# Finding a given Fermi velocity among crystals with the rock-salt structure that contain carbon

To find which of 8 crystals with the rock-salt structure that contain carbon comes within 0.20 ×10⁵ m/s of a Fermi velocity of 4.64 ×10⁵ m/s, I ran r2SCAN in the unnamed code for one candidate at a time. Below is the volume per atom of each candidate, taken from earlier calculations.

\begin{tabular}{lr}
\hline
candidate & volume per atom (Å³) \\
\hline
PaC & 16.46 \\
GeC & 10.24 \\
TaC & 11.10 \\
SnC & 13.38 \\
ThC & 19.28 \\
VC & 8.90 \\
ScC & 12.80 \\
NbC & 11.25 \\
\hline
\end{tabular}

Earlier results for crystals with the rock-salt structure that contain carbon point to a rule that holds for most of them: a larger volume per atom goes with a lower Fermi velocity. The candidates were picked on that basis.

1. First candidate: ThC, giving 4.33 ×10⁵ m/s.
2. Since the value is too low, the next choice is SnC, whose volume per atom is smaller at 13.38 Å³. The result is 6.54 ×10⁵ m/s.
3. That is too high, so the next candidate has a larger volume per atom: PaC, at 16.46 Å³. It gives 4.64 ×10⁵ m/s.

This crystal is the one being sought, so the search ends after three runs.